# Controlling the shear modulus of InP (zinc blende) through the share of In replaced by Ga

Calculations with PET-OMAD-S in UPET were used to establish the share of In replaced by Ga at which InP (zinc blende) attained a shear modulus of 31.6 GPa, with a tolerance of 0.3 GPa. The grid of settings comprised 0, 25, 50, 75 and 100 % only.

The search began at 100 %, where the value was 45.0 GPa. The starting run was made at the end of the available range, and its value was too high. Only settings on one side were left, and 50 % was tried next. It gave 34.5 GPa. A linear estimate from the last two runs placed the target near 36 %, so the next run was made at 25 %, the closest available setting. It gave 32.3 GPa. The value had moved towards the target without reaching it, so the search continued in the same direction at 0 %, giving 31.6 GPa. The value was within the tolerance, and the search was complete after four runs.

All runs described above are listed in the table below in the order in which they were performed.

| share replaced (%) | shear modulus (GPa) |
|---|---|
| 100 | 45.0 |
| 50 | 34.5 |
| 25 | 32.3 |
| 0 | 31.6 |